We ask at which biaxial strain in the (001) plane the minimum direct gap of Ti2BrN2Cl (Pmm2) reaches 0.467 eV, within 0.007 eV, and answer this with LDA calculations in CP2K. Runs are available at -1.5, -0.75, 0, +0.75 and +1.5 % and at no other settings.

At −1.5 %, the starting point, the result is 0.568 eV. Because the first run was already at a limit of the range and came out too high, the remaining choices all fall on one side. 0 % was next in line and produced 0.494 eV.

The linear estimate based on the last two runs is about +0.55 %. Running at +0.75 %, the nearest setting on offer, gives 0.463 eV. The result falls within the tolerance, so this setting is the one we keep.